Looking among crystals that contain oxygen for a given density

The question is which of 11 crystals that contain oxygen has a density of 5.34 g/cm³, within 0.20 g/cm³. We calculate the density one candidate at a time, with PET-OMat-S in UPET.

The following table shows the mean atomic mass, which is known for every candidate.

```
candidate  structure  mean atomic mass (u)
Hf2TiMoO8      P-4m2                    52
Si2GeSnO8       P3m1                    31
TiTa2NbO8       Imm2                    53
CdNi4HgO8      I-4m2                    48
Ti2TaRuO8       Pmmm                    42
Na2FeO3       Cmc2_1                    25
YScTa2O8          P2                    52
Ta3VO10         Pmm2                    54
SrCaRu2O6      I-42m                    43
Y2TiAlO6       Fm-3m                    35
TiGe3O8         Pmmm                    33
```

Among crystals that contain oxygen, a higher mean atomic mass has mostly gone with a higher density in earlier results. We use this to decide which candidate to try.

1. The search begins with SrCaRu2O6, whose density turns out to be 5.87 g/cm³.
2. Too high. The next candidate, Ti2TaRuO8, has a lower mean atomic mass of 42 u and gives 6.28 g/cm³.
3. Contrary to the rule of thumb, Ti2TaRuO8 took us further from the target. The mean atomic mass alone does not decide the outcome, and we carry on. Since the value is too high, we pick a candidate with a lower mean atomic mass. That is Y2TiAlO6, at 35 u, which yields 5.26 g/cm³.

With this crystal the target of 5.34 g/cm³ is met, and the search ends after three runs.